At which pressure does the mean nearest-neighbour distance of InAuPd2 (Heusler) come to 2.7317 Å, within 0.0030 Å? Calculations with PET-MAD-S 1.6 in UPET 0.3.1 answer this. Only the settings 0, 2.5, 5 and 10 GPa can be run.

Run 1 at 0 GPa: 2.7913 Å. The current value is too high. Since pressure usually brings the atoms closer together, the next run uses 2.5 GPa. It gives 2.7753 Å. From a straight line through the two latest results, the target falls at roughly 9.3 GPa. The closest available setting is 10 GPa. It yields 2.7327 Å. The result meets the target of 2.7317 Å within tolerance. The search ends after three runs.